Thickness of a film with (100) faces as a control on the minimum direct gap of SiO2 (rutile)

We ask at which thickness of a film with (100) faces the minimum direct gap of SiO2 (rutile) reaches 4.377 eV, within 0.003 eV, and answer with RPBE calculations in SIESTA 5.4.2. Runs are available at 4.2, 6.3, 8.4 and 10.5 Å and at no other setting.

The search begins at 4.2 Å, which gives 4.494 eV.

With the first run at an end setting already too high, the search continues in the one direction left open. It tries 6.3 Å and obtains 4.396 eV.

The value moves toward the target without reaching it, so the next run goes further, to 8.4 Å, and yields 4.378 eV.

That meets the target of 4.377 eV within the tolerance, and the search stops after three runs.